Among 13 crystals of four elements, the aim is to find one whose transverse speed of sound is 2.813 km/s, within 0.080 km/s. Each candidate is calculated in turn with SevenNet-l3i5+D3(BJ) using SevenNet. Below, each candidate is listed with its mean atomic mass, which is known beforehand.

```
candidate    structure  mean atomic mass (u)
HfSiSn2O8         Cmm2                 47.67
GeSn3Bi4O14       R-3m                 67.67
Hf2NiPtGe2       P-4m2                126.00
Ba3HfTi2O9        Amm2                 55.35
BaSrZr2O6         Pmm2                 50.34
Al2In3As3P2        R3m                 68.51
MgCd2HgSe4          Cm                 95.70
ScAlCu2O4        P-3m1                 32.88
ScGaIn2O6        P-3m1                 44.03
Ba3SrCl4F4        I4mm                 59.78
In2SiGeO7           Cm                 40.21
Mg3Zn2CdTe6         Cm                 90.14
LuScNi2Sb2         R3m                 96.81
```

Earlier results for crystals of four elements show that those with a higher mean atomic mass mostly have a lower transverse speed of sound. This guides the choice of the next candidate.

1. The first candidate is In2SiGeO7, with a transverse speed of sound of 3.094 km/s.
2. Since the value is too high, the search turns to a higher mean atomic mass, choosing BaSrZr2O6 (50.34 u). It gives 3.720 km/s.
3. The result for BaSrZr2O6 moved away from the target, against the rule of thumb, so the mean atomic mass is not all that counts. The search continues. Since the value is too high, the search turns to a higher mean atomic mass, choosing Al2In3As3P2 (68.51 u). It gives 2.563 km/s.
4. By a linear estimate from the last two results, the target lies near a mean atomic mass of 64.58 u. The closest remaining candidate is GeSn3Bi4O14 (67.67 u), which gives 2.844 km/s.

Since the value is within the tolerance, this crystal is the answer, and no further crystals need to be checked.